## Searching films that contain nitrogen for a target work function

We search 11 films that contain nitrogen for one with a work function of 4.000 eV within 0.040 eV, calculating the work function with PBEsol in the unnamed code for one candidate at a time. We collect the mean nearest-neighbour distance of the candidates, taken from earlier calculations, in the following table.

| candidate | crystal structure | film | mean nearest-neighbour distance (Å) |
|---|---|---|---|
| ThN(001) | rock salt | 15.4 Å | 2.4739 |
| VMoN2(11-20) | P-6m2 | 7.0 Å | 2.0139 |
| HfN(10-10) | NiAs type | 13.5 Å | 2.2204 |
| Ta2CN(110) | Cmc2_1 | 4.1 Å | 2.0828 |
| Hf2Ti2C3N(11-20) | R-3m | 6.3 Å | 2.0489 |
| Hf2TiN3(100) | P2_1/m | 10.8 Å | 2.1011 |
| Th3Zr2N5(001) | – | 13 Å, Zr at the surface | 2.3088 |
| Th3Sc2N5(001) | – | 13 Å, Sc at the surface | 2.2483 |
| Th3Ti2N5(001) | – | 13 Å, Ti at the surface | 2.1885 |
| Hf2NbVN4(010) | Cm | 6.2 Å | 2.0274 |
| HfTiNbN3(11-20) | P3m1 | 9.3 Å | 2.0769 |

The choice follows a trend from earlier results for films that contain nitrogen: those with a larger mean nearest-neighbour distance mostly show a smaller work function.

A first calculation for Th3Ti2N5(001) gives 3.596 eV.

The value falls short of the target, and we choose Hf2TiN3(100), whose mean nearest-neighbour distance is smaller at 2.1011 Å. It gives 3.973 eV.

This crystal is the one sought, and the search ends.